**The minimum direct gap of ZnAlGaO4 (Imma) as a function of biaxial strain in the (100) plane: work so far**

At which biaxial strain in the (100) plane does ZnAlGaO4 (Imma) reach a minimum direct gap of 2.67 eV, within 0.04 eV? We settle this with PBEsol calculations done in ABINIT. The setup allows runs at 0, +1.5, +3 and +4.5 % only, and nothing in between.

The search begins at 0 %, with a result of 3.19 eV. The first run already used the setting at the end of the range, and its value came out too high. Only settings on one side remain, so the next run used +1.5 %, which gave 2.95 eV.

A linear estimate from the two most recent runs gives about +3.3 %. The nearest available setting is +3 %, which yields 2.69 eV. The run at +3 %, giving 2.69 eV, meets the target of 2.67 eV. It took three runs.